For MgZn7O8 (Pm), a volume per atom of 12.19 Å³ is wanted, within 0.02 Å³. The biaxial strain in the (010) plane that gives it is found from PBE calculations in VASP. Runs are possible only at -1.6, -0.8, 0, +0.8 and +1.6 %.

The starting point is 0 %. There, 12.38 Å³ is found.
−0.8 % is chosen next. The reason is that the current value is too high and stretching a crystal usually gives it more volume. The run at −0.8 % gives 12.28 Å³.
A straight line through the last two runs reaches the target at about −1.52 %. The nearest available setting is −1.6 %. It gives 12.19 Å³.
With this, the tolerance is met after three runs. No further runs are made.